Which of 14 sheets that contain hafnium reaches an ionisation energy of 4.7 eV, within 0.1 eV, is settled by calculation. With PBE in VASP, the candidates are treated one at a time. The table below lists the mean nearest-neighbour distance of each candidate, as known from earlier calculations.

```
candidate    mean nearest-neighbour distance (Å)
Zr2Hf2Se5S3                                2.606
ZrHf2TiS8                                  2.507
HfS3                                       2.338
Hf3TeSe2S3                                 2.613
HfTe2                                      2.898
HfMoSnS6                                   2.471
ZrHfSeS3                                   2.576
HfSn2S6                                    2.574
HfSnSe2S2                                  2.587
Hf3TeSe4S                                  2.645
Hf2TeSeS2                                  2.626
ZrHfTiS6                                   2.480
ZrHfTe2Se2                                 2.764
Hf4PtTe2S8                                 2.545
```

Among sheets that contain hafnium, a larger mean nearest-neighbour distance has mostly gone together with a lower ionisation energy in earlier results, and the search makes use of this. We begin with ZrHfTiS6 and obtain 6.2 eV. To bring the value down, we move to a larger mean nearest-neighbour distance and take ZrHfTe2Se2, at 2.764 Å. The calculation gives 4.9 eV. This is too high, so the next candidate should have a larger mean nearest-neighbour distance: HfTe2, with a mean nearest-neighbour distance of 2.898 Å. It gives 4.8 eV. This crystal satisfies the search, which ends here after three runs.